My goal was a volume per atom of 13.606 Å³ for Ti2BrN (P-6m2), within 0.040 Å³, by adjusting the biaxial strain in the (0001) plane. I did the calculations in the unnamed plane-wave code at the PBEsol level. Of all the settings, only -2, -1, 0, +1 and +2 % are open to me for runs.

Starting at 0 %, I got a value of 13.149 Å³. The value so far was too low. Since stretching a crystal usually gives it more volume, I knew which side to go to, and the next run at +1 % gave 13.363 Å³. A linear estimate from the two latest runs gives about +2.1 %. The nearest available setting is +2 %, and there the result was 13.580 Å³. Close enough to the target, so I stopped here.

I have put all of these runs in a table below, in the order they were done.

| strain (%) | volume per atom (Å³) |
|---|---|
| 0 | 13.149 |
| 1 | 13.363 |
| 2 | 13.580 |